The task is to find the share of Te replaced by Se that brings the lattice parameter b of AlTe (single layer) to 23.0832 Å, within 0.0800 Å, with PBEsol calculations in VASP. Runs could be performed at 0, 16.7, 50, 83.3 and 100 % and at no other settings.

A first calculation at 83.3 % gives 22.0370 Å. With the value too low and only one run so far, a second run at 16.7 % is needed. It yields 23.0434 Å. This falls within the tolerance, which concludes the search.